For TaGaGeC (P3m1), the biaxial strain in the (0001) plane is sought at which the density comes to 8.17 g/cm³, within 0.02 g/cm³. Each run is a calculation with PBE in GPAW. The set of settings at which calculations were possible is limited to -2, -1, 0, +1 and +2 %.

Calculated at 0 %, the value is 7.95 g/cm³.

The value obtained so far is too low. Since stretching a crystal usually lowers its density, the next run uses −1 %, which gives 8.06 g/cm³.

The last two results, joined by a straight line, indicate a setting of about −2.0 %. The next run uses the closest available value, −2 %, and gives 8.18 g/cm³.

This value meets the target of 8.17 g/cm³ within the tolerance, so no further runs are required.